Calculations with PBEsol in CP2K are used to determine the biaxial strain in the (001) plane at which the mean nearest-neighbour distance of CsIn2Ag2As3 (P-4m2) equals 2.8073 Å, within a tolerance of 0.0006 Å. Runs are available at -0.75, 0, +0.75 and +1.5 % and at no other settings.

A first calculation is made at 0 %. The result is 2.8123 Å.

The value obtained so far is too high. Since stretching a crystal usually moves its atoms apart, the next run uses -0.75 %, which gives 2.8074 Å. With this value the target of 2.8073 Å is met within the tolerance, and the search is finished.